### Searching crystals of three elements for a given effective hole mass

Find, among 9 crystals of three elements, one with an effective hole mass of 0.8 mₑ within 0.1 mₑ. Each candidate is calculated in turn with PBEsol in VASP.

Start from band gap, known for each candidate from earlier calculations.

| candidate | band gap (eV) |
|---|---|
| KICl2 (R-3m) | 2.10 |
| Ga7As3P4 (R3m) | 0.93 |
| AlIn3S4 (Cc) | 1.23 |
| Cs2MnH6 (Fm-3m) | 2.31 |
| Y3InN4 (I4/mmm) | 0.81 |
| Zn6Te5S (P31m) | 1.06 |
| AlGa3P4 (Amm2) | 1.44 |
| CsAu3S2 (P-3m1) | 1.71 |
| Mg3CdH8 (Cmmm) | 2.11 |

Earlier results for crystals of three elements show that a larger band gap mostly goes with a larger effective hole mass. This guides the choice.

1. We start with Zn6Te5S: 0.2 mₑ.
2. This is too low, so a crystal with a larger band gap comes next: CsAu3S2, with a band gap of 1.71 eV. It gives 0.4 mₑ.
3. Too low, so the next pick has a larger band gap: Mg3CdH8, 2.11 eV, giving 0.8 mₑ.

This is the crystal sought, found after three runs.